Finding the thickness of a film with (001) faces that gives MgC2 (I4/mmm) a chosen minimum direct gap

We want the thickness of a film with (001) faces at which MgC2 (I4/mmm) has a minimum direct gap of 3.849 eV, within 0.020 eV. To find it, runs are made with HSE06@PBE in GPAW. The geometries were not relaxed with the method used here but beforehand with r2SCAN. A run may be requested at 8.4, 11.2, 14.1 and 16.9 Å, but not at any other setting.

At 16.9 Å, the starting point, the result is 3.563 eV. With the first run already at an end of the range and its value too low, there was just one direction left to go. Moving that way to 11.2 Å gave 3.849 eV. This is within the tolerance of the target, and the search is complete.